Find one of 11 films with (11-20) faces that contain tellurium whose electron affinity is 4.358 eV, within 0.040 eV. You compute the candidates one after another using PBE in VASP. The following table shows, for each candidate, the band gap that earlier calculations report.

```
candidate	crystal structure	film	band gap (eV)
Sn3TeSe2(11-20)	P-3m1	4.4 Å	1.2
Zn2Hg2TeSe2S(11-20)	R3m	10.7 Å	0.8
CdTe(11-20)	wurtzite	9.3 Å	1.6
Y2Te2O(11-20)	P-6m2	6.0 Å	0.7
LiInTe2(11-20)	P3m1	9.2 Å	1.1
Al2TeC(11-20)	R3m	11.0 Å	0.6
Hg5Te3Se2(11-20)	R3m	4.6 Å	1.2
Pb2TeS(11-20)	R-3m	4.4 Å	1.5
Zn3TeSeS(11-20)	P3m1	4.1 Å	2.5
ZnCd2Te3(11-20)	P3m1	9.1 Å	1.5
Pb4TeSeS2(11-20)	R3m	8.8 Å	1.3
```

Among films with (11-20) faces that contain tellurium, those with a larger band gap mostly have a smaller electron affinity in earlier results, and this guides our choice.

For CdTe(11-20), the first candidate, you obtain 3.858 eV. Too low, so you choose LiInTe2(11-20), whose band gap is smaller at 1.1 eV. The calculation gives 4.369 eV. That matches the target of 4.358 eV, and the search ends after two runs.